For Li5NCl2 (R-3m), the thickness of a film with (11-20) faces was sought at which the surface energy equals 0.388 J/m², within 0.007 J/m². The answer was obtained from PBEsol calculations in the unnamed plane-wave code. No runs can be made at settings other than 3.6, 5.4, 7.2 and 9 Å.

A first run was made at 7.2 Å and gave 0.501 J/m². Too high a value was obtained, and one run does not show which way to go. A second run at 3.6 Å gave 0.389 J/m². That meets the target: at 3.6 Å, a value of 0.389 J/m² was obtained, after two runs in total.